### The share of Ge replaced by C at which SiGe (Pm) attains a given lattice parameter b

At what share of Ge replaced by C does the lattice parameter b of SiGe (Pm) come to 3.09 Å, within 0.05 Å? This is settled by calculations with GFN1-xTB in tblite. Runs could be performed at 0, 33.3, 83.3 and 100 % and at no other settings.

A first calculation at 0 % gives 4.03 Å.

The value from the first run, made at an extreme setting, exceeds the target. With the search thus confined to one side, 33.3 % follows and gives 3.72 Å.

Continuing in the same direction, the run at 83.3 % gives 3.30 Å.

Since the last step fell short in the right direction, the next run goes on to 100 % and gives 3.11 Å.

This lies within the tolerance, and the search ends after four runs.